### TiSi2GeO8 (P3m1): the density as a function of the pressure

The task is to determine the pressure that brings the density of TiSi2GeO8 (P3m1) to 2.256 g/cm³ ± 0.010 g/cm³, by calculations with LDA in SIESTA. No setting other than 0, 5, 10, 15 and 20 GPa is available for a run.

Starting at 0 GPa, the calculation returns 2.178 g/cm³. So far the result is too low. It is known that pressure raises the density. The search therefore moves to 5 GPa, which gives 2.261 g/cm³. This meets the tolerance. The search is complete.